## Finding a crystal with a chosen density among crystals that contain sodium

Out of 11 crystals that contain sodium, I looked for one with a density of 5.6 g/cm³, within 0.1 g/cm³. Each candidate was calculated in turn using PBE in GPAW 26.7.0. The table below gives the mean atomic mass of every candidate, which was known beforehand.

| candidate | structure | mean atomic mass (u) |
|---|---|---|
| Na2NiO6 | R-3 | 22 |
| NaAgO | half-Heusler | 49 |
| Na4Bi3SbSe8 | R-3m | 92 |
| NaHg4As3 | P4/mmm | 131 |
| K2NaScF6 | P4/mmm | 26 |
| NaBiBr2F2 | P4mm | 72 |
| Na2Te | Pnma | 58 |
| NaCuH2O2 | Pccm | 20 |
| Na2SnTeO6 | R-3 | 39 |
| Na3LiC4 | Pmm2 | 15 |
| Na4BiSb3Se8 | R-3m | 81 |

In earlier results for crystals that contain sodium, the mean atomic mass and the density mostly rise together, with a higher mean atomic mass going with a higher density, and this guided the choice.

First, Na2Te was calculated, and the result is 3.2 g/cm³. The value is below the target, so the next candidate has a higher mean atomic mass. This is Na4Bi3SbSe8 (92 u), which gives 5.6 g/cm³. The result is within the tolerance of the target, which means this is the crystal being looked for. The search took two runs.